Among 14 crystals of space group P4/nmm, I looked for one with an effective hole mass of 0.259 mₑ within 0.030 mₑ, calculating the effective hole mass with r2SCAN in GPAW for one candidate at a time. Table 1 lists the band gap of each candidate, taken from earlier calculations.

| candidate | band gap (eV) |
|---|---|
| BaHI | 3.182 |
| NaCuS | 0.845 |
| MgCuP | 0.443 |
| RbLiS | 3.434 |
| ScInN2 | 0.876 |
| SrAgSF | 1.668 |
| YScN2 | 0.469 |
| BaMnSbF | 1.080 |
| Li6SbAs | 1.297 |
| NaAgSe | 0.729 |
| CaMnSbF | 0.678 |
| NaMnBi | 0.785 |
| RbLiSe | 2.950 |
| Pb2SeS | 0.592 |

Within crystals of space group P4/nmm, earlier calculations show that the effective hole mass mostly rises together with the band gap, such that a larger band gap means a larger effective hole mass. The search followed this trend.

1. I began with ScInN2 and found an effective hole mass of 0.505 mₑ.
2. The result lies above the target, which calls for a smaller band gap. I took MgCuP, at 0.443 eV, and its calculation gave 0.193 mₑ.
3. A straight line through the last two results puts the target at a band gap of about 0.535 eV. Of the remaining candidates, Pb2SeS comes closest, at 0.592 eV, and it gave 0.140 mₑ.
4. With Pb2SeS, the value went the wrong way, despite the rule of thumb. I conclude that the band gap is not all that counts, and I continued with the remaining candidates. Since the result is below the target, the next candidate was NaMnBi, with a larger band gap of 0.785 eV. This gave 0.256 mₑ.

This matches the target of 0.259 mₑ within the tolerance, so the search ended here after four runs.